Among 14 crystals that contain rubidium, one with a maximum zone-centre phonon frequency without LO shift of 872.96 cm⁻¹ within 30.00 cm⁻¹ is searched for. Each candidate is calculated in turn with PBEsol using VASP 6.6.1. From previous calculations, the volume per atom is available for each candidate. These values are given below.

```
candidate   structure  volume per atom (Å³)
RbAu3Se2        P-3m1                 28.03
RbLaSe2          R-3m                 33.02
Rb2PtSe2         Immm                 28.66
RbInBr4        P2_1/c                 34.19
RbLiTa2O6        Pmm2                 12.76
Rb2Pt3S4         Fmmm                 24.68
RbScTiO4         I4mm                 14.89
RbBr        rock salt                 40.13
Rb2TiCl6        Fm-3m                 26.83
RbCaInP2        P-4m2                 33.27
RbO3F             R3m                 19.32
RbO             P-62m                 20.60
RbMg4ScAs4       P2/m                 23.33
Rb2CdSe2O6       R-3m                 17.06
```

Earlier results for crystals that contain rubidium show that those with a larger volume per atom mostly have a lower maximum zone-centre phonon frequency without LO shift. This is used to guide the choice of candidates.

A maximum zone-centre phonon frequency without LO shift of 992.46 cm⁻¹ is obtained for RbO3F, the first candidate.

This is too high, so a crystal with a larger volume per atom is taken next: RbMg4ScAs4, with 23.33 Å³. It gives 316.52 cm⁻¹.

The linear estimate based on the last two results is a volume per atom of 20.03 Å³. RbO, with 20.60 Å³, is the closest candidate left, and 856.72 cm⁻¹ is obtained.

With three runs made in total, this crystal is identified as the one sought.